Searching among crystals that contain sulfur for a given band gap

Among 11 crystals that contain sulfur, we seek one whose band gap is 4.4 eV, to within 0.1 eV. Each candidate is calculated in turn with PBE0@PBE, using GPAW. The geometries were not optimized anew: they had been relaxed beforehand with PBEsol. Each candidate's mean atomic mass is known already, and the table below lists it.

```
candidate          mean atomic mass (u)
MgS (P6_3mc)                       28.2
AlInS3 (P6_3/mmc)                  47.6
BaMgS2 (P4/mmm)                    56.4
Zn2Be2Te3S (Cm)                    70.5
ZnCd2HgS4 (P-4m2)                  77.4
Mg3Se2S (I-4m2)                    43.8
Zn8TeSeS6 (Cm)                     57.6
ZnCd2S3 (C2)                       64.4
MgS (zinc blende)                  28.2
MgCdSeS (Pmm2)                     61.9
RuS2 (Pa-3)                        55.1
```

Since earlier results for crystals that contain sulfur show that a higher mean atomic mass mostly accompanies a smaller band gap, we let the mean atomic mass guide the choice.

We begin with MgCdSeS, for which the calculation gives 3.3 eV. The result falls short of the target. We therefore turn to AlInS3, whose mean atomic mass is lower at 47.6 u, and obtain 2.9 eV. For AlInS3, the value moved away from the target rather than toward it. The mean atomic mass is therefore not the only factor, and the search goes on. As the result is too low, we proceed to MgS (zinc blende), whose mean atomic mass of 28.2 u is lower. The calculation gives 5.2 eV. The result exceeds the target. We therefore turn to Mg3Se2S, whose mean atomic mass is higher at 43.8 u, and obtain 4.4 eV. The result matches the target of 4.4 eV within the tolerance, so this is the crystal we were looking for.